### Biaxial strain in the (11-20) plane as a means of setting the density of Fe2Ni (CdI2 type)

At what biaxial strain in the (11-20) plane does the density of Fe2Ni (CdI2 type) reach 8.874 g/cm³, within 0.020 g/cm³? We answer this with PBEsol calculations in VASP. Runs are limited to -3, -2, -1 and 0 %, and no intermediate settings are available.

We begin at 0 %, which gives 8.617 g/cm³. So far the value is too low. It is known that stretching a crystal usually lowers its density. The search therefore moves to -1 %, which gives 8.739 g/cm³. Drawing a straight line through the two most recent points gives about -2.1 % for the target. The closest setting we can use is -2 %, and it yields 8.868 g/cm³. The deviation from the target is now within the tolerance. In all, three runs were made.